At what biaxial strain in the (001) plane would the band gap of CuAgS (Cmcm) reach 0.169 eV, within 0.010 eV? Calculations with revTPSS in VASP were used to find out. The structures used here had first been relaxed with PBE. Only a fixed set of settings was available for the simulations: -1.5, 0, +1.5 and +3 %.

At 0 %, the starting point, the result was 0.265 eV.

The first value was too high. Without knowing which way to move, we ran a second calculation at +3 %, which gave 0.390 eV.

Fitting a straight line to the last two runs gave an estimate of about −2.3 %. The closest available setting was −1.5 %, and it yielded 0.163 eV.

That settled it. The result lay within the tolerance, and three runs had been enough.